### A search through crystals that contain gallium for a given volume per atom

We search 16 crystals that contain gallium for a volume per atom of 23.041 Å³, within 0.800 Å³. Each candidate needs its own calculation. These use r2SCAN+D4 in the unnamed code. For all candidates, the mean atomic mass is known in advance. It is listed below.

```
candidate          mean atomic mass (u)
Ga4SbAs3 (Cm)                        78
Ga3InSe4 (P3m1)                      80
Ga2O3 (R-3)                          37
Li3Al2GaO6 (C2/m)                    20
AlGaTeSe (P3m1)                      76
GaAlAs2 (P-4m2)                      62
Mg2GaAgS4 (I-42m)                    44
Ga2AsP (P2_1/m)                      61
GaAlSb2 (R3m)                        85
AlGa4InAs6 (R3)                      73
GaAgO2 (P3m1)                        52
Ga3InTe4 (P3m1)                     104
Ga2In2Sb3P (R3m)                     96
GaIn3As4 (P-43m)                     89
Ga2AsP (R3m)                         61
Al2GaBiAs2 (P3m1)                    80
```

Earlier results for crystals that contain gallium show a trend. Those with a higher mean atomic mass mostly have a larger volume per atom. We use this to choose the next candidate.

The first calculation is for Li3Al2GaO6. It gives 8.186 Å³.

The result is below the target. The next candidate should have a higher mean atomic mass. We take AlGa4InAs6, whose mean atomic mass is 73 u. It gives 23.381 Å³.

This crystal meets the tolerance. The search ends after two runs.